## Identification of a crystal with a specified effective hole mass among single layers

Among 11 single layers, a crystal is sought whose effective hole mass is 1.499 mₑ, to within 0.080 mₑ. For this purpose the effective hole mass is calculated candidate by candidate with LDA using SIESTA. Relaxation of the crystal structures had been carried out with rev-vdW-DF2 before the present calculations were made. For each candidate, the minimum direct gap has already been calculated. The values are given below.

```
candidate   minimum direct gap (eV)
WMoTe4                        1.113
MoTe2                         1.117
PbC2O4                        2.907
WMoO6                         2.047
Ge2Sn2Se3S                    1.169
ZrSnF6                        4.934
GeSiO3                        4.730
MoSe2                         1.525
GeSnSe2                       1.186
BN                            4.516
ZnSnTe2                       1.198
```

In earlier results for single layers, the effective hole mass mostly rises with the minimum direct gap, a larger minimum direct gap going with a larger effective hole mass. This trend guides the selection.

1. A value of 0.628 mₑ results for BN, the first candidate.
2. This result is too low, so a crystal with a larger minimum direct gap is taken next: ZrSnF6, with a minimum direct gap of 4.934 eV. It gives 3.528 mₑ.
3. From a straight line through the two most recent results, a minimum direct gap of about 4.642 eV is expected to meet the target. The next candidate is GeSiO3, whose minimum direct gap of 4.730 eV comes closest, and the result is 1.488 mₑ.

This crystal meets the target of 1.499 mₑ within the tolerance and is thus the one that was sought. The search required three runs.